Tuning the band gap of Ga3InSe2S2 (P3m1) through the strain along [1-100] under uniaxial stress

Using GPAW 26.7.0 with PBE+D3(BJ), we search for the strain along [1-100] under uniaxial stress at which the band gap of Ga3InSe2S2 (P3m1) equals 1.1 eV to within 0.1 eV. Keep in mind that runs are possible at -1.5, 0, +1.5 and +3 % and at no other settings.

The first run, at 0 %, gives 0.9 eV.

We are too low so far, but one point alone does not show the direction. A run at -1.5 % gives 1.1 eV. This is within the tolerance, so the search ends here.